Target: a band gap of 0.541 eV, within 0.100 eV, among 14 crystals of three elements. Method: HSE03 in VASP, one candidate per run. Lattice and atomic positions were taken from an earlier relaxation carried out with PBEsol.

The following table lists the candidates with their mean atomic mass, which is known beforehand.

```
candidate                  mean atomic mass (u)
SrTiO3 (cubic perovskite)                  36.7
Sc2AlN3 (P-3m1)                            26.5
SnSiO4 (P-42_1m)                           35.1
Tl3IBr2 (P-6m2)                           150.0
BeSO4 (I-4)                                17.5
GaAlN2 (P-4m2)                             31.2
SnPb6Se7 (R-3)                            136.8
YPtSb (half-Heusler)                      135.2
Pb2SeS (Imma)                             131.4
Hg4Te3Se (P-4m2)                          158.0
Pb4SeS3 (R-3m)                            125.5
TiSnO4 (I-4m2)                             38.4
CdHg2S3 (I-4m2)                           101.6
MgZnTe2 (P3m1)                             86.2
```

In earlier results for crystals of three elements, those with a higher mean atomic mass mostly had a smaller band gap. This trend is used to decide which candidate to try next. The first candidate is TiSnO4, with a band gap of 3.632 eV. Since the value is too high, the next crystal should have a higher mean atomic mass. The choice is CdHg2S3, at 101.6 u, and it yields 0.780 eV. Because the last result exceeds the target, Pb2SeS is taken next for its higher mean atomic mass of 131.4 u. Its result is 0.489 eV. The deviation is within the tolerance. The crystal sought has therefore been found after three runs.